### A search of crystals that contain aluminium by effective electron mass

I used PBEsol in VASP to find which of 10 crystals that contain aluminium reaches an effective electron mass of 0.36 mₑ. The tolerance was 0.03 mₑ, and each run covered one candidate. Earlier calculations give the minimum direct gap of each candidate. Here they are:

```
candidate,minimum direct gap (eV)
ScAlAs2 (P3m1),1.59
AlBP2 (R3m),1.46
ScAl2N3 (Cm),3.02
Sc2AlInS6 (R3),1.45
AlIn2P3 (I-4m2),1.27
Al2SbAs (F-43m),0.45
Al2In4As3P3 (Pmm2),0.63
Al2BAs2P (I-4m2),0.95
BeAl2SiN4 (I-42m),3.27
HfAl2PbO6 (R32),3.10
```

Earlier results tell us something about crystals that contain aluminium. When the minimum direct gap is larger, the effective electron mass is mostly larger too. I relied on that.

The search began with ScAl2N3. That gives 0.79 mₑ.

The value is too high. Next came ScAlAs2, with a smaller minimum direct gap of 1.59 eV. That gives 0.71 mₑ.

That is too high. So the next candidate has a smaller minimum direct gap: Al2SbAs, at 0.45 eV. It gives 0.09 mₑ.

A straight line through the last two points suggests a minimum direct gap of about 0.95 eV. So I took Al2BAs2P, at 0.95 eV, the closest remaining match. That gives 0.37 mₑ.

So this is the crystal that meets 0.36 mₑ.